We wish to know the biaxial strain in the (001) plane at which the volume per atom of NaHO (Cmcm) comes to 10.984 Å³, give or take 0.020 Å³. Calculations with PBE, carried out in VASP 6.6.1, will settle the question. The calculations can be carried out only at the following settings: -2.4, -1.6, -0.8 and 0 %.

We begin at -2.4 % and obtain 10.879 Å³. It is known that stretching a crystal usually gives it more volume. With the present result too low, that points us towards -1.6 %, and the calculation there gives 10.995 Å³. This meets the target of 10.984 Å³ within the tolerance, and the search ends after two runs.